The task is to pick out, from 8 crystals that contain vanadium, a crystal whose minimum direct gap is 0.66 eV within 0.02 eV. Each candidate is calculated in turn with rSCAN, using VASP 6.6.1.

Earlier calculations give the volume per atom for every candidate, as follows:

| candidate | volume per atom (Å³) |
|---|---|
| VMnAlCo (F-43m) | 11.47 |
| VInO4 (Cmmm) | 11.23 |
| VIrSi (half-Heusler) | 15.55 |
| VGaO4 (Cmmm) | 9.83 |
| Rb2NbVO6 (Fm-3m) | 12.42 |
| K2NbVO6 (Fm-3m) | 11.93 |
| NbVAg2O6 (Fm-3m) | 11.60 |
| VAlO4 (Cmmm) | 9.21 |

What helps here is that, for crystals that contain vanadium, earlier results show a larger volume per atom mostly going with a larger minimum direct gap. I picked candidates on that basis.

Starting with VInO4, the result was 0.90 eV.

Too high, so the search moved to a smaller volume per atom. The next candidate, VAlO4 with 9.21 Å³, gave 0.45 eV.

Drawing a straight line through the last two results, the target should lie near a volume per atom of 10.15 Å³. The closest remaining candidate is VGaO4 (9.83 Å³), which gave 0.67 eV.

Since that is close enough to 0.66 eV, this crystal is the one the search was meant to find, and the search ends after three runs.